This search goes through 10 crystals that contain vanadium one at a time, calculating the longitudinal speed of sound with SevenNet-0 in SevenNet 0.13.0, until one reaches 7.451 km/s within 0.050 km/s.

The mean atomic mass is available for all the candidates, as follows.

| candidate | structure | mean atomic mass (u) |
|---|---|---|
| Nb5VNi2 | P-4m2 | 79 |
| V2GeC | R3m | 47 |
| HfTa2V4N7 | C2/m | 60 |
| V2Co | I4/mcm | 54 |
| HfVWC2 | R3m | 87 |
| ErVC2 | R-3m | 61 |
| VBi2SbO8 | P-1 | 60 |
| VSn3TeS7 | R3m | 63 |
| ZrTaVN3 | P-6 | 61 |
| V6CN2 | P312 | 38 |

As a guide: in earlier results for crystals that contain vanadium, a higher mean atomic mass usually came with a lower longitudinal speed of sound.

The calculation for Nb5VNi2, the first candidate, gives 5.339 km/s.

Below target, hence a candidate with a lower mean atomic mass: V2Co, with 54 u, giving 6.116 km/s.

That is too low, so a crystal with a lower mean atomic mass is next: V6CN2, whose mean atomic mass is 38 u. It gives 7.431 km/s.

This is the crystal we were looking for, so the search stops here.